Among 16 crystals that contain sulfur, we look for a density of 4.913 g/cm³, give or take 0.100 g/cm³. The candidates are calculated one after another using MS0 in VASP 6.6.1.

Here are the candidates together with their known mean atomic mass.

```
candidate          mean atomic mass (u)
Zn2Cd2TeS3 (P3m1)                 72.42
GeSnSeS (R3m)                     75.59
Mg2Zn2TeS3 (P3m1)                 50.39
AgGaS2 (I-42d)                    60.43
ZrS (zinc blende)                 61.64
Zn4Se3S (P-43m)                   66.31
Ag3PS4 (I-42m)                    60.35
Cu3PS4 (I-42m)                    43.73
Cd4Se3S (P-43m)                   89.83
MgZn2S3 (R3m)                     41.87
ZrS (rock salt)                   61.64
ZrS (P4/nmm)                      61.64
ZrS (wurtzite)                    61.64
Ga2TeS2 (I4_1md)                  66.23
Na2MgSnSe3S (Cm)                  57.25
Hg4Se3S (P-43m)                  133.92
```

Among crystals that contain sulfur, a higher mean atomic mass has mostly gone with a higher density in earlier results, which helps us decide what to try.

1. For Mg2Zn2TeS3, the first candidate, we obtain 3.556 g/cm³.
2. Too low. We move to GeSnSeS, whose mean atomic mass is higher at 75.59 u, and get 5.255 g/cm³.
3. A linear estimate from the last two results points to a mean atomic mass near 70.52 u. Among those left, Zn2Cd2TeS3 is closest with 72.42 u, and its result is 4.879 g/cm³.

That matches the target of 4.913 g/cm³, so this is the crystal we were looking for, found after three runs.